**Tuning the volume per atom of W (bcc) by varying the share of W replaced by In**

We sought the share of W replaced by In at which the volume per atom of W (bcc) reaches 27.53 Å³, within 0.60 Å³. The volume per atom was calculated with PET-OMat-S in UPET 0.3.1. Only 0, 25, 50, 75 and 100 % are available as settings for the runs.

We started at 50 %. This gives 18.34 Å³.

Since the result is too low, we tried 25 % to see the trend. It gives 17.16 Å³.

The value moved away from the target. The next run, at 75 % on the other side, gives 21.82 Å³.

We went further in the same direction, to 100 %. This gives 27.66 Å³.

This is within the tolerance, and the search ends.

The table below lists all runs in the order in which they were made.

| share replaced (%) | volume per atom (Å³) |
|---|---|
| 50 | 18.34 |
| 25 | 17.16 |
| 75 | 21.82 |
| 100 | 27.66 |